# Tuning the volume per atom of BiVO4 (P4/nbm) by biaxial strain in the (001) plane

Which biaxial strain in the (001) plane gives BiVO4 (P4/nbm) a volume per atom of 12.73 Å³, within 0.03 Å³? Runs with PBEsol in the unnamed code are used to find it. Runs are available only at -2, -1, 0, +1 and +2 %.

The first setting is -1 %. It gives 12.34 Å³. The last result was too low. The next setting was chosen on the side indicated by a known effect. That effect is that stretching a crystal usually gives it more volume. With +1 %, the value is 12.60 Å³. A straight line through the last two runs reaches the target at about +2.0 %. The nearest available setting is +2 %. It gives 12.72 Å³. This value lies close enough to the target of 12.73 Å³. The search is complete.